### Finding the strain along [001] under uniaxial stress for a target effective electron mass in Ba3Ti2SnO9 (Amm2)

For Ba3Ti2SnO9 (Amm2), the strain along [001] under uniaxial stress is varied until the effective electron mass reaches 2.729 mₑ, within 0.009 mₑ. Each value comes from PBE in VASP. Runs are only possible at the settings 0, +0.8, +1.6 and +2.4 %.

A first run at 0 % yields 2.550 mₑ.

Since the first run already sat at the end of the range and fell short of the target, only settings on one side are left. Next is +0.8 %: 2.581 mₑ.

The last step went the right way but not far enough, so the next run is at +2.4 %. It gives 2.732 mₑ.

This meets the target of 2.729 mₑ within tolerance, and the search ends after three runs in total.

An interpolation between the runs puts the exact value of 2.729 mₑ at about +2.368 %.